Search over pressure for a target lattice parameter c of NbVC2 (P-6m2)

Target: a lattice parameter c of 5.497 Å (within 0.003 Å) for NbVC2 (P-6m2). The pressure is varied and each setting is calculated with PET-OMat-S in UPET. The answer is limited to the computed settings, which are 0, 5, 10 and 15 GPa.

First run: 0 GPa, giving 5.561 Å. So far the value is too high. It is known that pressure usually shortens the lattice parameters. Accordingly 5 GPa is tried next and yields 5.537 Å. The last two results, joined by a straight line, point to about 13.3 GPa. At 15 GPa, the nearest setting, the result is 5.497 Å. The result lies within the tolerance, and the search stops here.